**A screen of crystals of space group P31m for a chosen mean nearest-neighbour distance**

Among 12 crystals of space group P31m, we look for a mean nearest-neighbour distance of 2.7060 Å. A deviation of up to 0.0300 Å is accepted. Candidates are calculated one by one with PET-OMat-S, using UPET 0.3.1. Each candidate has a known mean atomic mass, as follows:

<table>
<tr><th>candidate</th><th>mean atomic mass (u)</th></tr>
<tr><td>ScAl2Ga3N6</td><td>33</td></tr>
<tr><td>Mg3Zn2CdTe6</td><td>90</td></tr>
<tr><td>Mg5ZnS6</td><td>32</td></tr>
<tr><td>Al3GaB2P6</td><td>30</td></tr>
<tr><td>Mg6Te5Se</td><td>72</td></tr>
<tr><td>Al3GaB2As6</td><td>52</td></tr>
<tr><td>Mg2Zn3SnSe3S3</td><td>58</td></tr>
<tr><td>Al3GaB2N6</td><td>21</td></tr>
<tr><td>Cd5HgSeS5</td><td>83</td></tr>
<tr><td>Cd2BiAsTe6</td><td>127</td></tr>
<tr><td>Y3Ti5CdSi6</td><td>52</td></tr>
<tr><td>Cd6Te3Se2S</td><td>104</td></tr>
</table>

We use a trend from earlier results. In crystals of space group P31m, the mean nearest-neighbour distance is mostly larger when the mean atomic mass is higher.

1. First candidate: Cd5HgSeS5. Result: 2.5827 Å.
2. Below the target. Next candidate: Cd6Te3Se2S, with a higher mean atomic mass of 104 u. Result: 2.6872 Å.

That matches the target. The search stops here.